Thickness of a film with (10-10) faces and the electron affinity of AlN (wurtzite): locating a target value

Exercise: at which thickness of a film with (10-10) faces does the electron affinity of AlN (wurtzite) reach 2.58 eV, within 0.01 eV? We answer this with calculations using r2SCAN+D3(BJ) in VASP. Structure relaxation was done earlier, with r2SCAN. A calculation is possible at 8.1, 10.8, 13.6 and 16.3 Å, but at no other setting.

The first run is at 8.1 Å. It gives 2.73 eV. Step 2. The value from the first run is too high. That run used an end setting, so all remaining settings lie on one side of it. We take 10.8 Å next. The result is 2.64 eV. Right direction, not far enough. Next is 13.6 Å, which gives 2.58 eV. The target of 2.58 eV is reached within the tolerance. The search ends after three runs.